Finding the biaxial strain in the (001) plane that gives V2H (C2/m) a chosen volume per atom

At what biaxial strain in the (001) plane does the volume per atom of V2H (C2/m) come to 9.40 Å³, within 0.01 Å³? I answered this with PBEsol calculations in Quantum ESPRESSO. For this part of the report, the only settings that could be modelled were 0, +1, +2 and +3 %.

At 0 %, the first calculation gives 9.31 Å³. It is known that stretching a crystal usually gives it more volume. As the result up to this point was too low, this pointed towards +2 %, which gave 9.50 Å³. A straight line through the last two runs reaches the target at about +0.9 %. The nearest available setting is +1 %, which gives 9.40 Å³. The result is within the tolerance of the target, so the search finished after three runs.